I tried to determine the strain along [0001] under uniaxial stress at which La2O3 (P-3m1) reaches a band gap of 3.739 eV, allowing a deviation of 0.001 eV. All runs were done with LDA in FLEUR MaX-R8.1. For the geometry of each crystal I used structures relaxed earlier with PBE. Runs were possible only at -2, -1, 0, +1 and +2 %, so I had to choose from these values.

At 0 %, where I began, the value came out as 3.727 eV.

The first result was too low. To see which direction would bring it up, I also calculated at +2 % and got 3.739 eV.

That is close enough to the target of 3.739 eV, and the search ended after two runs.